## On the choice of strain along [100] under uniaxial stress that gives MgAl2Ga2CdO8 (Imm2) a desired volume per atom

For MgAl2Ga2CdO8 (Imm2), the aim is to find the strain along [100] under uniaxial stress at which the volume per atom comes to 10.536 Å³ within 0.009 Å³. Calculations with r2SCAN, carried out in VASP, settle the matter. The search is confined to the settings -2, -1, 0, +1 and +2 %, since these are the only ones at which a run can be made.

Starting at 0 %, one obtains 10.494 Å³. It is known that stretching a crystal usually gives it more volume. With the current value too low, this fixes the side on which the search must continue, and the run with +1 % returned 10.539 Å³. The value is within the tolerance, so the search stops at this point.